# Target density within a group of crystals that contain indium

Search over 12 crystals that contain indium for a density of 11.36 g/cm³, within 0.20 g/cm³. Method: PBEsol. Program: SIESTA. One candidate per run. Candidates and their known mean atomic mass:

| candidate | mean atomic mass (u) |
|---|---|
| In2BiSb (P2_1/m) | 140.1 |
| Ga3In3As5P (P1) | 79.9 |
| In5Sb3As2 (R3m) | 108.9 |
| In2Au2Bi (P3m1) | 166.5 |
| Al2In2BiAs3 (R3m) | 89.7 |
| In2Ag2Bi (P3m1) | 130.9 |
| In3SbP2 (C222_1) | 88.0 |
| In4AgAu3 (R3) | 144.8 |
| InRuSn4 (I4/mcm) | 115.1 |
| In3Au2Bi (R3m) | 157.9 |
| TaNbIn2O8 (P2) | 52.6 |
| AlGaIn6N8 (Cm) | 56.1 |

The choice follows a trend seen in earlier results for crystals that contain indium. There, a higher mean atomic mass mostly means a higher density. Starting with TaNbIn2O8 gives a density of 7.17 g/cm³. Below the target. A higher mean atomic mass is needed, so In5Sb3As2 comes next, with 108.9 u. Its result is 5.56 g/cm³. For In5Sb3As2, the value moved the wrong way. The mean atomic mass is not the only factor. The search goes on. A higher mean atomic mass is sought in the next candidate because the last result lies below the target. This leads to In2Au2Bi, with 166.5 u, which gives 11.37 g/cm³. That matches 11.36 g/cm³. Search done after three runs.